# Finding the pressure at which AlGaInN3 (P3m1) reaches a target lattice parameter c

This search targets a lattice parameter c of 16.1649 Å (within 0.0090 Å) for AlGaInN3 (P3m1) by varying the pressure. All runs use PET-OMat-S in UPET 0.3.1. For this question I was limited to 0, 1.5, 3 and 6 GPa.

I start at 0 GPa and obtain 16.2301 Å. At this point my result was too high. It is known that pressure usually shortens the lattice parameters, so the next setting I chose was 1.5 GPa, and it yielded 16.1840 Å.

The last step went in the right direction but not far enough, so I continue to 3 GPa. This gives 16.1401 Å. No setting met the target. The target of 16.1649 Å lies between the results for 1.5 GPa and 3 GPa, which are neighbouring settings, but neither result is within the tolerance. The closest is 1.5 GPa, with 16.1840 Å. A linear interpolation between the two suggests the target would be reached at about 2.2 GPa.